Using SevenNet and SevenNet-0, we look for the strain along [0001] under uniaxial stress at which the calculated density of CrW2MoN4 (P-3m1) equals 12.014 g/cm³, allowing a deviation of 0.008 g/cm³. Keep in mind that runs are available only at -3, -2, -1 and 0 %, so the answer has to be one of these values.

We begin with a run at 0 %, which gives 11.957 g/cm³.

Our current result is too low, and we know that stretching a crystal usually lowers its density. This tells us which side of the range to search, and the next run, with −1 %, gives 12.015 g/cm³.

That is close enough to the target of 12.014 g/cm³, and the search stops after two runs.

For an exact value of 12.014 g/cm³, interpolation between the runs gives a setting of about −0.98 %.